Crystals of four elements: search for a given band gap

We searched 10 crystals of four elements for one with a band gap of 2.3 eV (within 0.1 eV). Candidates were calculated one after another with PBEsol in FLEUR. Structure relaxation had been done in advance, with PBE. We used the known mean atomic mass of the candidates, listed here.

| candidate | mean atomic mass (u) |
|---|---|
| Al2GaInP4 (R3m) | 45.3 |
| BaSrTi2O6 (R3m) | 41.7 |
| HfCo2MoSi2 (Pmc2_1) | 74.7 |
| Cs2NaLaCl6 (Fm-3m) | 64.0 |
| Ca2Zn2SeS3 (P3m1) | 48.3 |
| La2InAgAu4 (R-3m) | 161.0 |
| GaInSbP (Pmm2) | 84.3 |
| Al3SbAsP (P3m1) | 51.4 |
| AlInAsP (Pmm2) | 61.9 |
| Zr2HfNb2O10 (R-3m) | 47.1 |

We used a trend from earlier results for crystals of four elements: those with a higher mean atomic mass mostly have a smaller band gap.

We started with AlInAsP, which gave 0.8 eV. This was too low, so a crystal with a lower mean atomic mass came next: BaSrTi2O6, whose mean atomic mass is 41.7 u. It gave 2.3 eV. That matched the target of 2.3 eV, and no further crystals were checked.